Target for Al4BiSb3 (P-4m2): a mean nearest-neighbour distance of 2.533 Å, within 0.007 Å. I change the share of Sb replaced by As and calculate each setting with PBE in VASP 6.6.1. I can only run the calculations at 0, 33.3, 50, 83.3 and 100 %.

At 83.3 % the result is 2.550 Å. That is too high, and one run does not tell me which way to go, so I made a second run at 33.3 %. It gives 2.598 Å. The last step went the wrong way, so I went to 100 %, on the other side. It gives 2.533 Å. Good enough: the result is within tolerance, and I made three runs in total.

For the record, these are all the runs in the order they were made.

| share replaced (%) | mean nearest-neighbour distance (Å) |
|---|---|
| 83.3 | 2.550 |
| 33.3 | 2.598 |
| 100 | 2.533 |